In this exercise we look for the share of Ga replaced by Al at which Ga4As3P (Amm2) has a volume per atom of 22.255 Å³, within 0.008 Å³. The calculations are done with PET-OMAD-S in UPET. Runs are available only at 0, 12.5, 50, 87.5 and 100 %, and no intermediate settings may be used.

At 87.5 %, the starting point, the result is 22.231 Å³. We are below the target and do not yet know the direction to move in, so we calculate at 12.5 % as well and get 22.061 Å³.

The straight line through the two latest runs meets the target at about 98 %. Taking the nearest available setting, 100 %, we find 22.250 Å³. This is within the tolerance of the target, so the search ends here.